# Selection among crystals of three elements by volume per atom

The target is a volume per atom of 11.94 Å³, with a tolerance of 0.50 Å³, and the candidates are 12 crystals of three elements. Their volume per atom is calculated individually with PBE in VASP. The following table lists the candidates together with the mean atomic mass of each, already known.

```
candidate  structure  mean atomic mass (u)
NiPt6B3           Cm                 126.2
NbCoAs          Pnma                  75.6
CrAgSi          Pnma                  62.7
Er5InNi2      I4/mcm                 133.6
HfGaHg         P-6m2                 149.6
Ba2Mn5C4        Fmm2                  54.3
Cs2LiBi         Cmcm                 120.4
Dy3Mn2Sn9       Immm                 119.0
ScVMo2          P2/m                  71.9
TaNbCo4        F-43m                  84.9
HoGa2Co2        Fddd                  84.4
YNbO4          P-4m2                  41.0
```

Earlier results for crystals of three elements show that those with a higher mean atomic mass mostly have a larger volume per atom. This guides the choice of the next candidate.

The first candidate is HfGaHg, whose volume per atom comes out as 19.43 Å³. The result exceeds the target. The next candidate is therefore NiPt6B3, whose mean atomic mass is lower at 126.2 u. Its result is 12.58 Å³. By a linear estimate, the target corresponds to a mean atomic mass of about 124.0 u. The candidate nearest to this, Cs2LiBi at 120.4 u, yields 47.07 Å³. Contrary to expectation, the calculation for Cs2LiBi moves the result away from the target. The mean atomic mass is therefore not decisive by itself. The search is continued. Being above the target, the result points to a crystal with a lower mean atomic mass. For YNbO4, with 41.0 u, the calculation gives 11.72 Å³. Since this crystal matches the target of 11.94 Å³, the search concludes with it.